Finding the strain along [001] under uniaxial stress at which BaZr2PbO6 (Pmm2) reaches the wanted volume per atom

To see where the volume per atom of BaZr2PbO6 (Pmm2) comes to 14.544 Å³ within 0.005 Å³, I varied the strain along [001] under uniaxial stress and calculated each case with PBEsol in GPAW 26.7.0. I can't choose the setting freely. The runs can be done at -0.5, 0, +0.5 and +1 % and at no other values.

The first calculation was at 0 %. It came out at 14.476 Å³. The value so far was too low. Since stretching a crystal usually gives it more volume, I knew which side to go to, and the next run at +1 % gave 14.547 Å³.

That falls within the tolerance, so I did not need further runs. It took two runs in all. Interpolating between the runs, exactly 14.544 Å³ would be reached at about +0.958 %.